## Finding the pressure that gives HfO2 (P4_2/nmc) a chosen bulk modulus

Using PET-OMAD-S in UPET 0.3.1, we will search for the pressure at which the bulk modulus of HfO2 (P4_2/nmc) comes to 225 GPa, allowing a deviation of 5 GPa. In this tutorial, the only settings we can run are 0, 2.5, 5 and 7.5 GPa.

As a first run, we take 0 GPa. This gives 182 GPa. The first run already used a setting at the end of the range, and its value came out too low. That leaves only the settings on one side of it, so the next run uses 2.5 GPa. It gives 196 GPa. Using a straight line through the two latest results, the estimate is about 7.7 GPa. The closest setting we can use is 7.5 GPa, and it yields 239 GPa. From the last two runs, a linear estimate puts the target at roughly 5.9 GPa. We take 5 GPa, the nearest available setting, and obtain 216 GPa. No setting gives a result within the tolerance. The two neighbours 5 GPa and 7.5 GPa have results on either side of the target of 225 GPa, and 5 GPa is the closer of them with 216 GPa. A straight line between the two results would meet the target at about 6.0 GPa.